**A target formation energy among crystals of space group Cmc2_1**

The question is which of 10 crystals of space group Cmc2_1 has a formation energy of -1.3379 eV/atom, within 0.0200 eV/atom. The formation energy is calculated with PET-OMat-S+D3(BJ) in UPET, one candidate at a time. The table below gives the known mean atomic mass of every candidate.

| candidate | mean atomic mass (u) |
|---|---|
| GaIn2P3 | 65.4 |
| GaIn2Sb3 | 110.8 |
| CrI2 | 101.9 |
| Na2Se3 | 56.6 |
| ScHS2 | 27.5 |
| HfSi2C3 | 45.1 |
| In2BN3 | 47.1 |
| GaIn2N3 | 56.9 |
| Ga4SbAs3 | 78.2 |
| GaIn2As3 | 87.4 |

Earlier results for crystals of space group Cmc2_1 show a trend. Those with a higher mean atomic mass mostly have a higher formation energy. This trend guides the choice of candidates.

The search starts with GaIn2P3. The result is -0.2535 eV/atom. This lies above the target. Next is ScHS2, whose mean atomic mass is lower, at 27.5 u. Its result is -1.3395 eV/atom. The result is within the tolerance of the target. This crystal is the answer, found after two runs.